Finding the strain along [100] under uniaxial stress at which KHF2 (I4/mcm) reaches the wanted uniaxial stress

The task is to find the strain along [100] under uniaxial stress at which KHF2 (I4/mcm) has a uniaxial stress of 0.482 GPa, within 0.050 GPa. I use PBE calculations in VASP for it. The available runs cover -1.5, -0.75, +0.75 and +1.5 %, with nothing in between.

At -0.75 %, the first run comes out at -0.263 GPa. At this point the result is too low, and more stretching needs more tensile stress. That points to +0.75 %, and the run there gives 0.247 GPa. The linear estimate from the last two runs puts the target at about +1.44 %. At +1.5 %, the closest setting I can use, the value is 0.493 GPa. It falls within the tolerance, which ends the search after three runs.